For MoSeS (single layer), the strain along the line at right angles to a shortest lattice vector under uniaxial stress is sought that brings the minimum direct gap to 1.608 eV, within 0.004 eV, using PBEsol calculations in GPAW 26.7.0. Only the settings 0, +0.5, +1 and +2 % can be computed.

Starting at +0.5 %, the value is 1.666 eV. One run cannot show the direction for a value above the target. A run at +1 % is added and gives 1.645 eV.

Drawing a straight line through the last two points puts the target near +1.88 %. At +2 %, the nearest available setting, the value is 1.607 eV. The value falls within the tolerance, and no further runs are needed.